## Dependence of the density of ZnO (zinc blende) on biaxial strain in the (111) plane

For ZnO (zinc blende), the biaxial strain in the (111) plane is sought at which the density equals 5.548 g/cm³, with a tolerance of 0.009 g/cm³. The values are obtained from calculations with PBEsol in GPAW 26.7.0. Calculations can be performed only at the following settings: 0, +1, +2 and +3 %.

An initial calculation at 0 % yields 5.734 g/cm³.

It is known that stretching a crystal usually lowers its density. As the value at this stage is too high, the search proceeds to +2 %, which gives 5.609 g/cm³.

Drawing a straight line through the two most recent runs gives an estimate of about +3.0 %. Of the available settings, +3 % lies nearest, and the run there gives 5.548 g/cm³.

This agrees with the target within the tolerance, so no further calculation is required.

The complete set of runs is given in the table below, in chronological order.

| strain (%) | density (g/cm³) |
|---|---|
| 0 | 5.734 |
| 2 | 5.609 |
| 3 | 5.548 |